### A screen of crystals that contain magnesium for a desired band gap

Among 9 crystals that contain magnesium, the search is for a crystal with a band gap of 2.288 eV, within 0.040 eV, and the candidates are taken one by one and calculated with r2SCAN using GPAW. The geometries were not relaxed anew here, but taken from an earlier relaxation with rev-vdW-DF2. The table below lists the candidates together with their mean atomic mass, which is already known.

| candidate | structure | mean atomic mass (u) |
|---|---|---|
| MgGeSn2O4 | Cm | 49.79 |
| MgSiF6 | P4/mmm | 20.80 |
| MgGeO2 | Cm | 32.23 |
| MgGe3O4 | Amm2 | 38.27 |
| Mg2CdSnO4 | Pm | 42.97 |
| MgGeO2 | P4/nmm | 32.23 |
| MgGeO2 | P4mm | 32.23 |
| MgTl2C2 | P-3m1 | 91.42 |
| MgSn3O4 | Amm2 | 55.55 |

Among crystals that contain magnesium, a higher mean atomic mass has mostly gone together with a smaller band gap in earlier results, which provides a guide for the search.

Starting with MgGe3O4, the calculation gives a band gap of 1.560 eV. Because the value is below the target, MgSiF6 is tried next, since its mean atomic mass of 20.80 u is lower. It returns 2.285 eV. This crystal thus meets the target of 2.288 eV, which concludes the search.